This search covers 8 crystals that contain niobium and looks for a formation energy of -0.5754 eV/atom within 0.0100 eV/atom, using PBE as implemented in VASP for one candidate after another. We have the mean atomic mass for all candidates in hand. Here it is.

```
candidate,structure,mean atomic mass (u)
Nb2MnSi6,C222,45
HfNbGe2,R-3m,104
NbWMo,Fmm2,124
Nb3Co4IrB2,P4/mbm,73
Nb2RuN3,P-62m,55
Li2NbAsO6,R-3,28
LiNbH3O,P-1,20
LaNbSi2,Pmn2_1,72
```

For crystals that contain niobium, earlier results show a formation energy that is mostly higher where the mean atomic mass is higher. We let this guide which candidate to try.

The first candidate is Li2NbAsO6. Its formation energy comes out as -2.0270 eV/atom. Too low. The next candidate is NbWMo, with a higher mean atomic mass of 124 u, and it gives -0.0667 eV/atom. A linear estimate from the last two results points to a mean atomic mass of about 99 u. The closest remaining candidate is HfNbGe2, at 104 u. It gives -0.3508 eV/atom. The result is above the target. We move to a lower mean atomic mass and pick LaNbSi2 (72 u), which gives -0.5692 eV/atom. That meets the target of -0.5754 eV/atom within the tolerance, and the search stops here.